**Screening crystals of two elements for a crystal with a given net spin moment per atom**

Which of 10 crystals of two elements has a net spin moment per atom of 0.609 μB, within 0.040 μB? We calculate the net spin moment per atom one candidate at a time with r2SCAN+rVV10 in the unnamed plane-wave code. Before these calculations, the structures were relaxed with PBE.

The candidates and their density of states near the Fermi level, as found in earlier calculations, are these:

```
candidate,DOS within 0.2 eV of the Fermi level (states/eV per atom)
Co9Ag (Amm2),0.7
Co2Cu (I4/mmm),0.8
Ni3Ru (R-3m),1.4
Co3Ge2 (P-6m2),0.9
Ni2Cu (I4/mmm),1.1
Co9Cu (Amm2),0.7
Fe2O3 (R-3c),0.6
FeNi3 (Pmmn),0.7
Fe4Ni (I4/m),0.6
Ni3Ir (R-3m),1.2
```

Earlier results for crystals of two elements point to a trend. A higher density of states near the Fermi level mostly comes with a smaller net spin moment per atom, so we pick candidates accordingly.

1. The calculation for Fe4Ni, our first candidate, gives a net spin moment per atom of 2.389 μB.
2. That result is too high, so a crystal with a higher density of states near the Fermi level comes next: Ni3Ru, whose density of states near the Fermi level is 1.4 states/eV per atom. It gives 0.634 μB.

This crystal meets the target, and the search ends after two runs.